**Tuning the mean nearest-neighbour distance of CrCdF4 (I4/mcm) by shear strain between [110] and [001]**

The shear strain between [110] and [001] is sought at which the mean nearest-neighbour distance of CrCdF4 (I4/mcm) comes to 2.042 Å, to within 0.001 Å. Runs use PBE with VASP. Calculations are available only at 0, +1.5, +3 and +4.5 %.

A first calculation at 0 % yields 2.050 Å. Because the first run, at the end of the range, gave too high a value, all remaining candidates lie on one side. The next is +3 %, with a result of 2.045 Å. The last two results, joined by a straight line, point to about +4.8 %. At +4.5 %, the nearest setting, the result is 2.042 Å. The result lies within the tolerance, and the search stops here.